The search covers 10 crystals of space group P-6m2 that contain silicon, looking for a bulk modulus of 196.6 GPa give or take 5.0 GPa. Each candidate is calculated in turn, with PBE in the unnamed code.

The table lists the volume per atom for each candidate, taken from earlier calculations.

| candidate | volume per atom (Å³) |
|---|---|
| TaWSi2 | 15.59 |
| ZnIn2SiO6 | 12.11 |
| ScCdSi | 19.13 |
| Ti4SiGe | 15.47 |
| SiGe | 21.99 |
| ScZnSi | 16.56 |
| HfWSi2 | 16.45 |
| TiWSi2 | 15.00 |
| SiC | 11.08 |
| SiSn | 27.55 |

For crystals of space group P-6m2 that contain silicon, earlier results link a larger volume per atom with a lower bulk modulus in most cases. That trend steers the choice of candidate.

1. First candidate: SiGe. It gives 74.1 GPa.
2. Since the value is too low, SiC is chosen for its smaller volume per atom of 11.08 Å³. Its result is 191.8 GPa.

SiC gives 191.8 GPa, close enough to 196.6 GPa, after two runs in all.